We wanted to find the pressure at which the band gap of LaAlO3 (R-3c) came to 5.661 eV, within 0.009 eV, and answered this with HSE06@PBE calculations in GPAW. We took the crystal structures as previously relaxed with r2SCAN. The available settings were 0, 3, 6, 9 and 12 GPa, and no calculations were made between or beyond them.

The first run, at 6 GPa, gave 5.636 eV.

As the first value was too low and its trend unknown, a second run was made at 9 GPa, which gave 5.583 eV.

The direction had been wrong. A run at 3 GPa, on the other side, gave 5.680 eV.

Between 3 GPa and 6 GPa there were no further settings to try. The target, 5.661 eV, lay between their results, and both missed it by more than the tolerance. The closest result was 5.680 eV, from 3 GPa. A linear interpolation reached the target at about 4.3 GPa.